**Searching among crystals of space group P2_1 that contain bismuth for a target formation energy**

The task is to find, among 8 crystals of space group P2_1 that contain bismuth, one whose formation energy is 0.1290 eV/atom to within 0.0200 eV/atom. Each candidate is calculated in turn with PBE in VASP 6.6.1.

The table below lists the volume per atom of each candidate, taken from earlier calculations.

```
candidate   volume per atom (Å³)
NaBiP2Se6                  26.86
KBiP2Se6                   29.33
CsBiP2Se6                  32.18
RbBiP2Se6                  30.61
InBiF4                     22.22
Ni2Bi3Sb                   22.97
Pd2BiAsBr2                 25.79
AlCo2Bi                    15.17
```

We can use what is known about crystals of space group P2_1 that contain bismuth. In earlier results, those with a larger volume per atom mostly had a lower formation energy, and we choose the next candidate accordingly.

Our first calculation is for InBiF4, with a result of −2.1558 eV/atom. To bring the result up, we pick a crystal with a smaller volume per atom, namely AlCo2Bi at 15.17 Å³. The calculation gives 0.1382 eV/atom. This crystal is the one we were looking for, since its result lies within the tolerance of the target.